This record covers a search among 11 crystals of space group Pmmm that contain silicon for a maximum zone-centre phonon frequency without LO shift of 411.0 cm⁻¹ within 2.0 cm⁻¹. The maximum zone-centre phonon frequency without LO shift of each candidate was calculated individually, using PET-OMat-S in UPET.

Values of mean nearest-neighbour distance for all candidates, taken from previous calculations, were as follows.

```
candidate,mean nearest-neighbour distance (Å)
ZrHf2NbSi4,2.6785
Pd3Pt3Si2,2.7295
Ti2TaVSi4,2.5529
Ta4Si3Ge,2.6030
HfTi2V2Si3,2.5931
ZrTi2NbSi4,2.6284
LaYRu6Si4,2.5679
TiVSi2,2.5516
Co3PtSi8,2.3364
VCoSi2,2.5042
ZrTi2WSi4,2.5871
```

Among crystals of space group Pmmm that contain silicon, earlier data showed mean nearest-neighbour distance and maximum zone-centre phonon frequency without LO shift mostly moving in opposite directions: a larger mean nearest-neighbour distance usually meant a lower maximum zone-centre phonon frequency without LO shift. Candidates were picked accordingly.

Pd3Pt3Si2 was calculated first. Its maximum zone-centre phonon frequency without LO shift came out at 240.0 cm⁻¹. To bring the value up, a smaller mean nearest-neighbour distance was needed. Co3PtSi8, at 2.3364 Å, was calculated and returned 411.8 cm⁻¹. This crystal fulfilled the target, 411.0 cm⁻¹, and the search ended after two runs.